Using Stillinger-Weber in LAMMPS, the biaxial strain in the (0001) plane is varied until the in-plane stress of ZnHgSeS (R3m) lies within 0.1 GPa of -0.6 GPa. Only the settings -1, -0.5, +0.5 and +1 % were available for the runs.

The search begins at +0.5 %, with a result of 0.6 GPa.

It is known that more stretching needs more tensile stress. With the current value too high, this points to -0.5 %, and the result there is -0.6 GPa. The run at -0.5 % gives -0.6 GPa, which meets the target of -0.6 GPa, after two runs in all.